## Mg2Sn (antifluorite): adjusting biaxial strain in the (001) plane to reach a given mean nearest-neighbour distance

The question is which biaxial strain in the (001) plane gives Mg2Sn (antifluorite) a mean nearest-neighbour distance of 2.939 Å, allowing a deviation of 0.003 Å. I answer it with VASP, at the PBEsol level. I can only run calculations at the following settings: -1, 0, +1 and +2 %.

Beginning with -1 %, I get 2.907 Å. With the value too low at this point, I use the fact that stretching a crystal usually moves its atoms apart. Accordingly I run 0 % next, which gives 2.919 Å. From the last two runs, a straight line points to about +1.7 %. At +2 %, the nearest available setting, the result is 2.944 Å. I choose +1 % next, a setting between 0 % and +2 %, whose results enclose the target. It yields 2.931 Å. I end the search without a match. Between +1 % and +2 %, two neighbouring settings, the result passes 2.939 Å, yet both fall outside the tolerance. Of the two, +2 % comes closest with 2.944 Å. Interpolating linearly, I place the target at about +1.6 %.